# Screening crystals of space group P4/nmm for a target elastic constant C11

Using UPET with PET-OMAD-S, we screen 12 crystals of space group P4/nmm one by one for an elastic constant C11 of 480.6 GPa within 20.0 GPa. Earlier calculations give the mean nearest-neighbour distance of each candidate:

| candidate | mean nearest-neighbour distance (Å) |
|---|---|
| CsLiTe | 3.154 |
| RbMgBi | 3.242 |
| CaZn2Ge2 | 2.619 |
| YAgSb2 | 2.968 |
| TaNbC2 | 2.202 |
| HfSiS | 2.576 |
| WS3 | 2.211 |
| TaMoN | 2.177 |
| BaBrF | 2.891 |
| SrAgTeF | 2.685 |
| HfCd | 3.041 |
| TaAlN | 2.327 |

The choice is guided by earlier results for crystals of space group P4/nmm: those with a larger mean nearest-neighbour distance mostly have a lower elastic constant C11. We start with HfSiS, whose elastic constant C11 comes out as 243.3 GPa. This is too low, so a crystal with a smaller mean nearest-neighbour distance follows: TaMoN (2.177 Å), giving 481.8 GPa. This crystal meets the target of 480.6 GPa, ending the search after two runs.